Finding the strain along [110] under uniaxial stress at which VAl3 (I4/mmm) reaches a target density

Calculations with r2SCAN in the unnamed plane-wave code were used to determine the strain along [110] under uniaxial stress at which VAl3 (I4/mmm) attains a density of 3.66 g/cm³, within 0.01 g/cm³. Within this study, runs can be made at 0, +1.5, +3 and +4.5 % and at no other setting.

We started at 0 %, which gives 3.79 g/cm³. At this stage the result was too high. It is known that stretching a crystal usually lowers its density, so +1.5 % was chosen next, giving 3.75 g/cm³. The linear estimate from the last two runs is about +4.9 %. Choosing the nearest setting, +4.5 %, gives 3.67 g/cm³. No further settings were tried, as this value falls within the tolerance. The search thus required three runs.